**Finding the thickness of a film with (110) faces that gives TiN (rock salt) a desired surface energy**

At which thickness of a film with (110) faces does the surface energy of TiN (rock salt) come to 2.58 J/m², within a tolerance of 0.01 J/m²? To answer this, a series of PBE calculations was run in GPAW. Calculations are available only at 4.5, 6, 7.5 and 9 Å, so the answer can be given only in terms of these settings.

A first calculation at 7.5 Å gives a value of 2.68 J/m².

The value lies above the target, but one run alone cannot show which way to go, and a second run at 6 Å therefore follows. It gives 2.69 J/m².

The last step went the wrong way, so the next run is made on the other side, at 9 Å, giving 2.58 J/m².

Since this agrees with the target of 2.58 J/m² within the tolerance, no further runs are needed.